Biaxial strain in the (001) plane as a handle on the volume per atom of ScTaAl2 (Pmn2_1)

I looked for the biaxial strain in the (001) plane that brings the volume per atom of ScTaAl2 (Pmn2_1) to 18.176 Å³, within 0.040 Å³, using PBEsol in VASP. For reference, the setup only allows runs at -2, -1, 0, +1 and +2 %.

The first setting tried is 0 %, which gives 18.347 Å³. The current value is too high, and stretching a crystal usually gives it more volume. That makes -2 % the sensible next step. It gave 17.948 Å³. The linear estimate from the last two runs is about -0.9 %. I used the nearest available setting, -1 %, and got 18.149 Å³. Good enough, as it's inside the tolerance, and the search ends there.